The question here is at which pressure the mean nearest-neighbour distance of NbSn2S6 (P-3m1) comes to 2.5684 Å, to within 0.0020 Å. Calculations with rVV10 in VASP 6.6.1 are used to find it. Calculations can be run only at the settings 0, 2, 4 and 6 GPa.

We begin at 0 GPa, which gives 2.5798 Å. The result is too high. Physics helps with the next choice here: pressure usually brings the atoms closer together. Following this, we move to 2 GPa, which gives 2.5672 Å. This is within the tolerance, so the search ends here.